# Screening crystals that contain boron by density

The goal is a crystal with a density of 5.48 g/cm³, within 0.10 g/cm³. The candidates are 9 crystals that contain boron. We compute them one after another with AM05 in SIESTA 5.4.2.

The following table gives the known mean atomic mass for all candidates.

<table>
<tr><th>candidate</th><th>structure</th><th>mean atomic mass (u)</th></tr>
<tr><td>VBO3</td><td>R-3c</td><td>21.95</td></tr>
<tr><td>AlB6As3N4</td><td>Cm</td><td>26.62</td></tr>
<tr><td>TaB</td><td>rock salt</td><td>95.88</td></tr>
<tr><td>AlB6P3N4</td><td>Cm</td><td>17.20</td></tr>
<tr><td>AlBP2</td><td>P-4m2</td><td>24.93</td></tr>
<tr><td>AlB6Sb3N4</td><td>Cm</td><td>36.65</td></tr>
<tr><td>BP</td><td>zinc blende</td><td>20.89</td></tr>
<tr><td>B4SbAs3</td><td>Cm</td><td>48.72</td></tr>
<tr><td>GaCuBTe4</td><td>I-4</td><td>93.50</td></tr>
</table>

The choice of candidates follows a trend in earlier results for crystals that contain boron. There, a higher mean atomic mass mostly comes with a higher density.

We compute VBO3 first and obtain 4.15 g/cm³. The value lies below the target, so we move to a higher mean atomic mass. AlB6Sb3N4 has 36.65 u and gives 5.02 g/cm³. The last two results define a straight line. It meets the target at a mean atomic mass of roughly 44.42 u. We take B4SbAs3 (48.72 u), the nearest candidate left, and obtain 5.43 g/cm³. This lies within the tolerance, so this crystal is the one looked for.